## Which strain along [010] under uniaxial stress gives LaGa2Ni (Cmmm) the mean nearest-neighbour distance I want

At which strain along [010] under uniaxial stress does the mean nearest-neighbour distance of LaGa2Ni (Cmmm) reach 2.661 Å, within 0.002 Å? I answered this with PET-OMat-S calculations in UPET. The only settings available for runs are 0, +1.2, +2.4 and +3.6 %.

First run: 0 %, result 2.637 Å. The result so far is too low. Since stretching a crystal usually moves its atoms apart, I moved to +2.4 %, which gives 2.661 Å. The target of 2.661 Å is met within the tolerance, and the search stops.